## Locating a prescribed band gap within a set of crystals that contain oxygen

The search covers 9 crystals that contain oxygen. The target is a band gap of 7.281 eV with a tolerance of 0.200 eV, and each candidate is calculated singly with PBE0 in PySCF 2.15.1. The crystal structures were relaxed beforehand with PBEsol.

The mean atomic mass of each candidate needs no new calculation. It is given in the table below.

```
candidate                  mean atomic mass (u)
ZrSiO4 (F-43m)                             30.6
SiO2 (rutile)                              20.0
PbTiO3 (cubic perovskite)                  60.6
Rb2O (antifluorite)                        62.3
Sr3PbO (Pm-3m)                             97.2
Cu2O (Pn-3m)                               47.7
TiGeO4 (Cmmm)                              30.7
BaTiO3 (R3m)                               46.6
Rb2Sn2O3 (R-3m)                            65.2
```

Among crystals that contain oxygen, a higher mean atomic mass mostly goes with a smaller value of the band gap, according to earlier results. The search uses this relation.

1. The search starts with Sr3PbO, which gives 0.000 eV.
2. Too low a value calls for a lower mean atomic mass. The candidate ZrSiO4, with 30.6 u, is calculated next and gives 7.261 eV.

It meets the target of 7.281 eV within the tolerance. The search ends after two runs.